Picking a crystal from crystals of space group P-6m2 by its maximum zone-centre phonon frequency without LO shift

I looked for a crystal among 12 crystals of space group P-6m2 with a maximum zone-centre phonon frequency without LO shift of 245.3 cm⁻¹, give or take 20.0 cm⁻¹. Each candidate was calculated in turn with PBE+D3(BJ) in the unnamed plane-wave code.

For each candidate, the bulk modulus from earlier calculations is as follows.

```
candidate,bulk modulus (GPa)
WMoS2O2,79.3
MoSnTe2Se2,45.3
WMoO4,105.8
GaTlTeSe,26.2
WMoSe4,56.5
InBAsN,65.3
TaWAs2Cl2,58.6
WMoS4,63.2
WMoTe4,48.4
HfTaSe4,46.0
TaNbW2Se4S4,58.1
NbReS4,42.6
```

I chose the next candidate using a trend from earlier results for crystals of space group P-6m2: where the bulk modulus is higher, the maximum zone-centre phonon frequency without LO shift is mostly higher as well. First candidate: WMoO4, with 722.1 cm⁻¹. Since the result is above the target, I picked HfTaSe4, with a lower bulk modulus of 46.0 GPa. Its result is 250.3 cm⁻¹. That is close enough to 245.3 cm⁻¹, so the search ends with this crystal.